### KTaO3 (cubic perovskite): finding the right uniaxial strain along z for a target band gap

Task: tune the uniaxial strain along z until KTaO3 (cubic perovskite) has a band gap of 2.09 eV, within 0.01 eV. All runs are PBEsol in the unnamed plane-wave code. The available settings are limited to 0, +0.6, +1.2 and +3 %, and the answer must be sought among these.

We started at 0 % and got 2.14 eV.

Since the first run already used an extreme setting and its value was too high, the search can only move one way. +0.6 % is next and gives 2.12 eV.

A straight line through the last two runs hits the target at about +1.50 %. The nearest available setting is +1.2 %, which gives 2.10 eV.

Close enough to 2.09 eV, so we're done.